The task is to find, among 9 crystals of space group P6_3/mmc, one with a bulk modulus of 34.74 GPa ± 1.00 GPa. The candidates are calculated one after another with PBE+D3(BJ) in GPAW. Earlier calculations give the following values of volume per atom for the candidates.

| candidate | volume per atom (Å³) |
|---|---|
| MoS2 | 17.3 |
| WS2 | 17.4 |
| GaSe | 24.6 |
| WO2 | 11.5 |
| RuSe2 | 19.5 |
| TiS2 | 18.3 |
| GaS | 21.8 |
| HfSe2 | 24.1 |
| WSe2 | 19.8 |

For crystals of space group P6_3/mmc, earlier results suggest that a larger volume per atom usually comes with a lower bulk modulus, so the choice follows that trend.

The calculation for WS2, the first candidate, gives a bulk modulus of 66.10 GPa. The value is too high. Moving to a larger volume per atom, we calculate GaS, whose volume per atom is 21.8 Å³, and obtain 35.17 GPa. With a result this close to 34.74 GPa, this crystal is the one looked for, and the search is complete.